# Finding the pressure at which HfC (rock salt) reaches a target volume per atom

We look for the pressure that brings the volume per atom of HfC (rock salt) to 12.11 Å³ (tolerance 0.04 Å³), using r2SCAN in the unnamed code. Runs are possible only at 0, 4, 8 and 16 GPa.

A run at 0 GPa opens the search with 12.49 Å³.

With the value too high, the search turns to 4 GPa, because pressure lowers the volume per atom. The run gives 12.30 Å³.

A straight line through the last two runs reaches the target near 8.0 GPa. The nearest available setting is 8 GPa, which gives 12.11 Å³.

This meets the target of 12.11 Å³ within the tolerance, and the search stops.